Which of 9 crystals of space group Cm has a mean nearest-neighbour distance of 2.82 Å, within 0.03 Å? Candidates are calculated one at a time with MACE-MPA-0 using MACE 0.3.16.

The table below gives the known mean atomic mass of every candidate.

<table>
<tr><th>candidate</th><th>mean atomic mass (u)</th></tr>
<tr><td>Al5CoNi</td><td>36</td></tr>
<tr><td>Ge2Bi2Te4Se</td><td>128</td></tr>
<tr><td>AlBiO3</td><td>57</td></tr>
<tr><td>GeSnPb3</td><td>163</td></tr>
<tr><td>NiRh2Te4</td><td>111</td></tr>
<tr><td>ZnBe5O6</td><td>17</td></tr>
<tr><td>Ti2TaN3</td><td>53</td></tr>
<tr><td>Mg3Zn2SnO6</td><td>35</td></tr>
<tr><td>Si5Ge7</td><td>54</td></tr>
</table>

The choice of candidate relies on earlier results for crystals of space group Cm. In those results, the mean nearest-neighbour distance is mostly larger where the mean atomic mass is higher. Candidate one is AlBiO3. Its calculated mean nearest-neighbour distance is 1.97 Å. The last result is too low. A higher mean atomic mass should help, so GeSnPb3 (163 u) is calculated. It gives 2.83 Å. This crystal meets the target. No further candidates were checked.